The density of states near the Fermi level of RuO2 (rutile) is to be brought to 0.752 states/eV per atom, within 0.010 states/eV per atom, by adjusting the thickness of a film with (001) faces. All runs use PBEsol in VASP. The structures used here are those obtained from an earlier relaxation with PBE. The runs were restricted to 4.7, 6.2, 7.8 and 9.4 Å, and no other settings can be evaluated.

The run at 6.2 Å returns 0.606 states/eV per atom.

Being too low, the result calls for a second run to establish the direction. At 4.7 Å, the value is 0.746 states/eV per atom. With 0.746 states/eV per atom at 4.7 Å, the requirement is satisfied. In all, two runs were made.